The aim was to find the biaxial strain in the (110) plane at which the strain normal to the plane of Sr2ZrTiO6 (I4/m) reached -2.17 %, within 0.20 %. Calculations with rigid-ion Morse in LAMMPS were used to answer this. The workflow allowed runs at -3, -1.5, +1.5 and +3 % and at no other settings.

Starting at +1.5 %, the calculated value was -1.11 %.

At this point the result was too high. It is known that a crystal that is stretched in a plane usually gets thinner across it. The search therefore moved to +3 %, which gave -2.07 %.

This met the tolerance, and no further runs were needed. In total, two runs were made.